Calculations with r2SCAN in VASP were used to determine at which share of S replaced by Cl the maximum gap near the Fermi level of MgZnCd2S4 (Pm) comes to 0.928 eV, within 0.060 eV. Runs are available at 0, 6.25, 12.5 and 25 % and at no other settings, which means the setting in question can only be one of these.

A first calculation at 12.5 % yields 1.835 eV.

As the result is too high and the direction of change is not yet known, the next run is placed at 25 %, which yields 0.961 eV.

That is close enough to 0.928 eV to fall within the tolerance, and no further runs were needed.